At what pressure does the lattice parameter a of SiS2 (CdI2 type) reach 3.2098 Å, within 0.0030 Å? Calculations with r2SCAN+D3(BJ) in VASP 6.6.1 answer this question. Only the settings 0, 2, 4 and 8 GPa can be computed.

The first run, at 0 GPa, gives 3.2723 Å. The value so far is too high. It is known that pressure usually shortens the lattice parameters. The next setting is therefore 2 GPa, on the side this points to. It gives 3.2537 Å. A straight line through the last two runs reaches the target at about 6.7 GPa. The nearest available setting is 8 GPa, and it gives 3.2084 Å. With this result the target is met within the tolerance. In total the search took three runs.